The aim is to find the pressure at which the maximum zone-centre phonon frequency without LO shift of Ge (Ia-3) reaches 300.3 cm⁻¹, within 0.6 cm⁻¹. Calculations with Tersoff in LAMMPS are used. Runs can be made at 0, 1, 2, 3 and 4 GPa and at no other settings.

The first run, at 4 GPa, gives 312.8 cm⁻¹.

With the value of the first run too high at the extreme setting, the search can proceed in one direction only. It continues with 2 GPa, giving 306.7 cm⁻¹.

A straight line through the last two runs reaches the target at about -0.1 GPa. The nearest available setting, 0 GPa, gives 300.1 cm⁻¹.

The result meets the target of 300.3 cm⁻¹ within tolerance, so the search stops here, after three runs.